We search 14 crystals of space group Fm-3m for a density of states near the Fermi level of 1.095 states/eV per atom, within 0.030 states/eV per atom. The calculations use LDA in GPAW. One candidate is done at a time. Candidates and their known mean atomic mass:

| candidate | mean atomic mass (u) |
|---|---|
| GaNi3 | 61 |
| CoW3 | 153 |
| LaH3 | 35 |
| AlW3 | 145 |
| Li3Ag | 32 |
| Ca2FeCoO6 | 29 |
| Mo3Te | 104 |
| Sr2TiMnS6 | 47 |
| Sr2FeCoO6 | 39 |
| La2AlRuO6 | 50 |
| La2ScRuO6 | 52 |
| Ba2SbPTe6 | 119 |
| Ba2TaRuO6 | 65 |
| Ba2FeCoO6 | 49 |

In crystals of space group Fm-3m, the density of states near the Fermi level is mostly higher where the mean atomic mass is higher. Earlier results show this, and we use it to choose.

Start with La2ScRuO6. Result: 0.430 states/eV per atom. The result is below the target. So the next pick is AlW3, with a higher mean atomic mass of 145 u. It gives 0.803 states/eV per atom. Too low. Next comes a crystal with a higher mean atomic mass, CoW3 (153 u). Result: 1.081 states/eV per atom. The result is within the tolerance. The search ends with this crystal.